Tuning the lattice parameter c of LaYO3 (P3m1) by pressure

The question addressed here is what pressure gives LaYO3 (P3m1) a lattice parameter c of 5.7682 Å, allowing a deviation of 0.0400 Å. It is answered by calculations with CHGNet 0.3.0+D3(BJ) in the chgnet package. Only the following settings can be computed: 0, 5, 10 and 20 GPa.

The search begins at 0 GPa, where the result is 6.0030 Å. The result up to this point is too high. Given that pressure usually shortens the lattice parameters, the setting 5 GPa is taken next, and it gives 5.8821 Å. A straight line through the last two runs reaches the target at about 9.7 GPa. The nearest available setting, 10 GPa, gives 5.6780 Å. Between the adjacent settings 5 GPa and 10 GPa, the results bracket the target of 5.7682 Å, yet both lie outside the tolerance. The best available choice is therefore 10 GPa, which gives 5.6780 Å. By linear interpolation, the target corresponds to about 7.8 GPa.